To identify the biaxial strain in the (0001) plane giving a volume per atom of 20.89 Å³ (tolerance 0.03 Å³) for Si5Ge (P3m1), we performed Tersoff calculations in LAMMPS 22 Jul 2025 at several settings. Runs are available at 0, +0.75, +1.5 and +2.25 % and at no other settings.

The initial setting of 0 % results in 20.44 Å³. Because stretching a crystal usually gives it more volume, a result that is too low points towards +0.75 %. The calculation at that setting gives 20.67 Å³. The last two values, joined by a straight line, point to about +1.47 %. Since +1.5 % is the closest available setting, it was used next and gives 20.90 Å³. With the target of 20.89 Å³ now matched within the tolerance, the search ends after three runs.

A full record of the runs, in the order in which they were made, is given below.

| strain (%) | volume per atom (Å³) |
|---|---|
| 0 | 20.44 |
| 0.75 | 20.67 |
| 1.5 | 20.90 |